This section searches for the pressure that gives MgSiAs2 (I-42d) a lattice parameter a of 5.9166 Å, with a tolerance of 0.0020 Å. All runs use PBEsol, as implemented in the unnamed code. Calculations are available only at 0, 0.5, 1 and 2 GPa.

The first run, at 0 GPa, gives 5.9320 Å. It is known that pressure usually shortens the lattice parameters. With the value so far too high, the search moves to 1 GPa, which yields 5.9130 Å. The runs at 0 GPa and 1 GPa lie on either side of the target. At 0.5 GPa, between them, the value is 5.9221 Å. No setting meets the target. The target lies between the results for the neighbouring settings 0.5 GPa and 1 GPa, but neither is within the tolerance. The closest is 1 GPa, with 5.9130 Å. Linear interpolation between the two results reaches 5.9166 Å at about 0.80 GPa.